Al2CS (R3m): setting the density by biaxial strain in the (0001) plane

At which biaxial strain in the (0001) plane does Al2CS (R3m) reach a density of 2.76 g/cm³, to within 0.01 g/cm³? This is settled by MACE-MPA-0 calculations run in MACE. Available settings for the runs: -3.6, -2.4, -1.2 and 0 %, and no others.

A first run is made at 0 % and gives 2.61 g/cm³. Current result is too low, and stretching a crystal usually lowers its density. That points to -1.2 %, which comes out at 2.66 g/cm³. Drawing a straight line through the two latest results puts the target at about -3.6 %, so -3.6 % is used as the nearest available setting. Result: 2.76 g/cm³. That is within tolerance, so the search stops here.